The task is to find, among 13 crystals of space group P3m1 that contain oxygen, a crystal with a maximum zone-centre phonon frequency without LO shift of 490.08 cm⁻¹ give or take 10.00 cm⁻¹. We work through the candidates one by one, using PBE in VASP 6.6.1.

For each candidate, the volume per atom is already known from earlier calculations. The values are collected in the following table.

| candidate | volume per atom (Å³) |
|---|---|
| GdScO3 | 12.995 |
| MgZn2GeO4 | 13.337 |
| MgZn2O3 | 12.317 |
| CuBiO2 | 16.740 |
| LuYO3 | 13.223 |
| LiYTeO | 21.530 |
| MgZn3O4 | 12.347 |
| LiYSO | 17.900 |
| YAlO3 | 12.627 |
| LiYSeO | 19.174 |
| ZnBeO2 | 9.616 |
| Ga2CO | 12.828 |
| Mg3Zn2CdO6 | 13.001 |

For crystals of space group P3m1 that contain oxygen, earlier results point to an opposite trend: a larger volume per atom mostly means a lower maximum zone-centre phonon frequency without LO shift. That trend guides our choice.

We begin with YAlO3, which gives 754.64 cm⁻¹. That is too high, so next we take a crystal with a larger volume per atom: LiYSeO, whose volume per atom is 19.174 Å³. It gives 476.27 cm⁻¹. Joining the last two results with a straight line points to a volume per atom of about 18.849 Å³. Among the remaining crystals, LiYSO is closest with 17.900 Å³. It yields 485.13 cm⁻¹. With that, this crystal meets the target of 490.08 cm⁻¹, and no further candidates need checking.